The minimum direct gap of crystals of space group R32 that contain oxygen: locating a chosen value

Among 12 crystals of space group R32 that contain oxygen, the aim is to find one with a minimum direct gap of 5.7 eV, within 0.2 eV, by calculating the minimum direct gap with HSE06@PBE in GPAW for one candidate after another. Structural relaxation preceded these calculations and was done with PBEsol. Already known for each candidate is the mean atomic mass, given in the following table.

<table>
<tr><th>candidate</th><th>mean atomic mass (u)</th></tr>
<tr><td>BaAl2B2O7</td><td>27.1</td></tr>
<tr><td>SrZrGa2O6</td><td>41.4</td></tr>
<tr><td>SrAl2SnO6</td><td>35.6</td></tr>
<tr><td>AlBiO3</td><td>56.8</td></tr>
<tr><td>LiNb2AgO6</td><td>39.7</td></tr>
<tr><td>CdSnO3</td><td>55.8</td></tr>
<tr><td>KBe2BO3F2</td><td>17.1</td></tr>
<tr><td>RbLiTa2O6</td><td>55.0</td></tr>
<tr><td>BaCO3</td><td>39.5</td></tr>
<tr><td>YGa2InO6</td><td>43.9</td></tr>
<tr><td>CaHfAl2O6</td><td>36.9</td></tr>
<tr><td>CaZrAl2O6</td><td>28.1</td></tr>
</table>

Earlier results for crystals of space group R32 that contain oxygen show that those with a higher mean atomic mass mostly have a smaller minimum direct gap, which guides the choice among these candidates.

To begin with, RbLiTa2O6 is calculated and yields 4.2 eV.

Too low a result calls for a lower mean atomic mass, and YGa2InO6, with 43.9 u, gives 3.5 eV.

Here the rule of thumb fails: YGa2InO6 moved the result away from the target, and the mean atomic mass is clearly not all that counts. The search proceeds. Since the result is too low, the next candidate has a lower mean atomic mass. This is CaZrAl2O6, at 28.1 u, and it gives 5.7 eV.

Since this is within the tolerance of the target value, this crystal is the one that was looked for, found after three runs.